Locating a required minimum direct gap among crystals of space group R3 that contain oxygen

From a set of 10 crystals of space group R3 that contain oxygen, a crystal with a minimum direct gap of 0.59 eV, within 0.10 eV, is to be found. For this, PBEsol calculations in Quantum ESPRESSO are carried out on one candidate after another. For each candidate, the formation energy has already been calculated. The values are as follows.

```
candidate    formation energy (eV/atom)
CsZnAs3O6                        -1.304
BaTiFe2O6                        -2.155
HfZn2SnO6                        -2.158
CdCo2SnO6                        -1.206
InCo3O6                          -1.192
ScAl2Ga5O12                      -2.417
Sc3Ga3WO12                       -2.628
TiZn2SnO6                        -2.005
LaAl2Ga5O12                      -2.344
YAl2Ga5O12                       -2.388
```

The choice of the next candidate is guided by earlier results for crystals of space group R3 that contain oxygen, in which a higher formation energy is mostly accompanied by a smaller minimum direct gap.

The first crystal taken up is ScAl2Ga5O12, and its minimum direct gap is found to be 3.58 eV. As the value is too high, a candidate with a higher formation energy is selected, namely InCo3O6, with -1.192 eV/atom. Its result is 0.58 eV. The result matches the target of 0.59 eV within the tolerance, so this crystal is the one sought, found after two runs.